We want the biaxial strain in the (001) plane at which GeSnTe2 (Pm) has a density of 5.838 g/cm³, give or take 0.020 g/cm³. The runs below use PBE in GPAW 26.7.0. For this one, runs can be done at 0, +1, +2 and +3 % and nowhere in between.

The run at 0 % is the starting point, and it yields 5.947 g/cm³.

The value so far is too high. Since stretching a crystal usually lowers its density, the next setting to try is +2 %, and that gives 5.728 g/cm³.

The linear estimate through the last two runs is about +1.0 %. Running the nearest setting, +1 %, gives 5.835 g/cm³.

That is within the tolerance, so the search stops here.